Which of 14 crystals that contain titanium has a volume per atom of 17.7 Å³, within 0.3 Å³? To find out, we calculate the volume per atom of one candidate after another with AM05 in VASP. The following table lists the candidates together with their known mean atomic mass.

| candidate | structure | mean atomic mass (u) |
|---|---|---|
| SrTiO3 | P4mm | 37 |
| TiSiC2 | R3m | 25 |
| TiTaRu2 | P4/mmm | 108 |
| HfTi3 | P4/mmm | 81 |
| TiTaCN | R3m | 64 |
| TiN | P6_3/mmc | 31 |
| TiTaGe | I4/mmm | 100 |
| TiFe | CsCl type | 52 |
| TiNbCN | P4/mmm | 42 |
| TiPdGe | half-Heusler | 76 |
| Ti3Ga | P6_3/mmc | 53 |
| Ti2MoSiC2 | P-6m2 | 41 |
| TiRu | CsCl type | 74 |
| ZrTiWSi6 | P2 | 55 |

Among crystals that contain titanium, a higher mean atomic mass has mostly gone together with a larger volume per atom in earlier results. The search uses this as a guide. The search begins with TiPdGe. Its calculated volume per atom is 16.9 Å³. To bring the value up, we go to a higher mean atomic mass. The candidate HfTi3, at 81 u, gives 17.9 Å³. This is the crystal that was looked for, so the search ends here.